### Biaxial strain in the (001) plane needed to reach a target mean nearest-neighbour distance in LiBiS2 (P4/mmm)

We look for the biaxial strain in the (001) plane at which the mean nearest-neighbour distance of LiBiS2 (P4/mmm) equals 2.687 Å, allowing a tolerance of 0.001 Å. The answer comes from calculations with PBEsol in VASP 6.6.1. Calculations are available only at the following settings: 0, +0.75, +1.5 and +2.25 %.

We begin at 0 %, where the calculation gives 2.700 Å.

The search began at one boundary of the settings, where the value proved too high. Moving to the only side left, it tries +0.75 % and finds 2.696 Å.

From the last two runs, a linear estimate places the target at roughly +2.44 %. The next run is at +2.25 %, the closest available setting, and yields 2.687 Å.

This is within the tolerance, so the search ends here.